Strain along [001] under uniaxial stress and the volume per atom of K2S (antifluorite)

This section asks one question. What strain along [001] under uniaxial stress gives K2S (antifluorite) a volume per atom of 32.816 Å³, within 0.020 Å³? Runs with PBE+D3(BJ) in SIESTA 5.4.2 settle it. We can compute results at 0, +0.75, +1.5 and +2.25 %, and at no other setting.

A first run at +1.5 % gives 32.697 Å³.

The value so far is too low. It is known that stretching a crystal usually gives it more volume. The next run therefore used +2.25 % and gave 32.806 Å³. The value falls within the tolerance. The search took two runs in all.